### Selecting among films with (110) faces by ionisation energy

The task is to find which of 10 films with (110) faces has an ionisation energy of 5.7 eV, within 0.1 eV. The ionisation energy is computed with HSE06 in the unnamed code, one candidate at a time. Previous calculations provide the mean nearest-neighbour distance for every candidate:

```
candidate      crystal structure    film  mean nearest-neighbour distance (Å)
SrGeF6(110)                Fm-3m   8.9 Å                               1.8678
ScTaO4(110)                 P2/c   7.3 Å                               1.8794
YTaO4(110)                  C2/c   9.5 Å                               1.9490
ZnBeTe2(110)               I-42d   4.1 Å                               2.4132
GaAlAs2(110)               I-42d   6.0 Å                               2.4416
LaNbO4(110)                 C2/c   9.8 Å                               1.9354
AuSbTe(110)                 C2/c   8.4 Å                               2.6960
Ga2GeTe(110)               I-42d   8.4 Å                               2.5143
Cs4TlCl5(110)                 I4   7.6 Å                               3.3021
Ba2Sn3O8(110)               C2/m  11.4 Å                               2.1080
```

Among films with (110) faces, a larger mean nearest-neighbour distance has mostly gone with a lower ionisation energy in earlier results, and this guides which candidate to try next.

We start with SrGeF6(110). It gives 9.4 eV. That is above the target, so the next candidate should have a larger mean nearest-neighbour distance: Cs4TlCl5(110), whose mean nearest-neighbour distance is 3.3021 Å. It gives 5.7 eV. This crystal meets the target of 5.7 eV within the tolerance, so it is the one we were looking for, found after two runs.